Looking for the pressure that puts the lattice parameter b of ZnCdSn2O4 (Pmm2) at 5.5773 Å to within 0.0050 Å, using PBE+D3(BJ) calculations in VASP 6.6.1. The available settings are limited to 0, 3, 6 and 9 GPa, and the answer must be sought among these.

First run at 6 GPa: 5.4915 Å.

The value so far is too low. Since pressure usually shortens the lattice parameters, the next run uses 0 GPa, which gives 5.5778 Å.

That is within the tolerance, so the search stops here after two runs.